The task is to find which of 11 crystals of three elements reaches an elastic constant C12 of 106.88 GPa ±2.00 GPa. Candidates are run one by one with rigid-ion Morse in LAMMPS 22 Jul 2025. Here are the candidates with their volume per atom, taken from earlier calculations:

| candidate | structure | volume per atom (Å³) |
|---|---|---|
| SrZn3O4 | R-3m | 10.7 |
| ZrCoO3 | R-3 | 12.0 |
| MgZn2O3 | P3m1 | 11.8 |
| Mg3Co5O8 | P3m1 | 12.0 |
| SrCaO2 | P-6m2 | 15.3 |
| Ca2ZnO3 | P-3m1 | 12.1 |
| ScAlO3 | R-3 | 10.0 |
| Mn3Co2O5 | R-3m | 10.4 |
| MgZn4O5 | R-3m | 9.1 |
| Ba2SrO3 | P-3m1 | 19.5 |
| ZrMnO3 | R3c | 12.4 |

Among crystals of three elements, those with a larger volume per atom have mostly had a lower elastic constant C12 in earlier results. That guides which candidate to try. First candidate Mg3Co5O8, result 110.20 GPa. Too high. A larger volume per atom should help, so ZrMnO3 (12.4 Å³) comes next and yields 107.98 GPa. It matches 106.88 GPa, which ends the search after two runs.